Which of 10 crystals of space group R-3 has a minimum direct gap of 3.501 eV, within 0.100 eV? We calculate the minimum direct gap one candidate at a time with HSE06 in VASP. All structures have already been relaxed with PBEsol, and we use them as they are.

The following table gives the known mean atomic mass for each candidate.

```
candidate  mean atomic mass (u)
Li8ZrO6                    16.2
ZnCdC2O6                   29.8
MnGeO3                     35.1
Li8HfO6                    22.0
Ba2TaBiO6                  76.1
CaCdC2O6                   27.3
KTaO3                      53.6
La2SnPbO6                  70.0
Na2BiPO6                   38.2
Li8TiO6                    13.3
```

Among crystals of space group R-3, a higher mean atomic mass mostly goes with a smaller minimum direct gap, according to earlier results. The search uses this to pick candidates. For CaCdC2O6, the first candidate, we get 6.466 eV. To bring the value down, we take La2SnPbO6, a crystal with a higher mean atomic mass of 70.0 u. The result is 4.022 eV. We are above the target and move to a higher mean atomic mass: Ba2TaBiO6, at 76.1 u, yields 3.586 eV. The result identifies this crystal as the one sought, which completes the search.